**The strain along [001] under uniaxial stress required for a given volume per atom of Si3SnO8 (P2/m)**

Calculations with r2SCAN in VASP 6.6.1 are used to find the strain along [001] under uniaxial stress at which the volume per atom of Si3SnO8 (P2/m) comes to 8.787 Å³, allowing a deviation of 0.005 Å³. Only the settings -1.5, -0.75, 0, +0.75 and +1.5 % are accessible to calculation.

A first calculation at +1.5 % yields 8.852 Å³. At this stage the result is too high. It is known that stretching a crystal usually gives it more volume, and the search therefore moves to 0 %, where the value is 8.806 Å³. On a linear estimate from the preceding two runs, the target should be met near -0.62 %. The next run is at -0.75 %, the nearest setting available, and gives 8.784 Å³. The result is thus close enough to the target, and the search is complete after three runs.